### Searching crystals of space group P-6m2 that contain tin for a crystal with a chosen elastic constant C44

Calculations with PET-OMat-S in UPET, one candidate at a time, are used to find which of 14 crystals of space group P-6m2 that contain tin has an elastic constant C44 of 36.8 GPa, allowing 2.0 GPa. The table below gathers the mean nearest-neighbour distance of each candidate, taken from earlier calculations.

```
candidate   mean nearest-neighbour distance (Å)
Ni7Sn4                                    2.514
Al2AgSn2Sb                                2.922
CuAuSn2                                   2.677
Co7Sn4                                    2.495
Mn6GaSn                                   2.539
V3Mn3SnPb                                 2.529
GaAg6Sn                                   2.946
InNi9Sn2                                  2.479
Cr4AlSnC2                                 2.176
MnGa2SnO6                                 2.037
AgAuSn2                                   2.857
ZrCo6Ge5Sn                                2.475
Ag2AuSn                                   2.939
Zn3Pt3Sn2                                 2.723
```

Among crystals of space group P-6m2 that contain tin, the mean nearest-neighbour distance and the elastic constant C44 tend to move in opposite directions in earlier results, so a larger mean nearest-neighbour distance points to a lower elastic constant C44. This helps decide where to look. To start with, V3Mn3SnPb is calculated and gives 58.0 GPa. That is too high, so the next candidate should have a larger mean nearest-neighbour distance: Zn3Pt3Sn2, with 2.723 Å. It gives 43.9 GPa. On a linear estimate from the last two results, the target lies at a mean nearest-neighbour distance near 2.821 Å. AgAuSn2, with 2.857 Å, is the closest of the remaining crystals and gives 20.3 GPa. After three runs, the search ends without a match. Judging by the results gathered so far and the rule that steered the search, the crystal we are looking for should have its mean nearest-neighbour distance somewhere between 2.723 Å and 2.857 Å, yet none of the candidates still untried falls in that window. The nearest result came from Zn3Pt3Sn2, at 43.9 GPa.